**The biaxial strain in the (100) plane at which InCu3Ag2Sn2 (Pm) reaches a chosen density**

The task is to find the biaxial strain in the (100) plane at which the density of InCu3Ag2Sn2 (Pm) reaches 8.440 g/cm³, within 0.010 g/cm³. We answer it with PBE calculations in VASP. Calculations are available only at -2, -1, 0, +1 and +2 %, so the answer has to be chosen from among these settings.

At -1 %, the first run gives a value of 8.512 g/cm³. We know that stretching a crystal usually lowers its density. With the value so far too high, this tells us to continue with +1 %, and that run yields 8.359 g/cm³. Drawing a straight line through the last two results, we expect the target near -0.1 %. We therefore run at 0 %, the closest available setting, and obtain 8.441 g/cm³. This meets the target of 8.440 g/cm³ within the tolerance, which ends the search.